IrSe2 (CdI2 type): finding the biaxial strain in the (0001) plane for a given volume per atom

The volume per atom of IrSe2 (CdI2 type) is to be brought to 19.4 Å³, within 0.1 Å³, by choosing the biaxial strain in the (0001) plane. Each run is an LDA calculation in GPAW 26.7.0. Calculations can only be run at the following settings: -1.2, 0, +1.2 and +2.4 %.

We start at 0 % and obtain 18.8 Å³. So far the result is too low, and stretching a crystal usually gives it more volume. This points to +2.4 %, where we obtain 19.4 Å³. That lies within the tolerance, and the search is complete after two runs.